Among 11 crystals that contain lead, we search for one with a formation energy of -2.48 eV/atom, within 0.10 eV/atom, calculating each candidate in turn with PBEsol in VASP.

The search can draw on the mean atomic mass, known for all candidates and listed below.

| candidate | structure | mean atomic mass (u) |
|---|---|---|
| Ba3PbS4 | Pm-3m | 93 |
| Tl2Pb3O5F2 | I4/mmm | 96 |
| Ca2HfPbO6 | I4/m | 56 |
| LaZn3SiPb | P6_3/mmc | 95 |
| ZnPb3 | P6_3/mmc | 172 |
| ZrTi2Pb3O9 | P4/mmm | 64 |
| Sc2ZnPb | P4/mmm | 91 |
| Zn2Pb2TeSe3 | Pm | 114 |
| Li2SnPb | Heusler | 85 |
| SrNb2PbO6 | P4/mmm | 58 |
| Be2Pb2As3P | R3m | 86 |

In earlier results for crystals that contain lead, candidates whose mean atomic mass is higher mostly have a formation energy that is higher. This guides which one the search tries.

1. For Ca2HfPbO6, the first candidate, the calculation returns -2.59 eV/atom.
2. That is too low, so we pick a crystal with a higher mean atomic mass: SrNb2PbO6, with 58 u. It gives -2.54 eV/atom.

That matches the target of -2.48 eV/atom, and the search ends after two runs.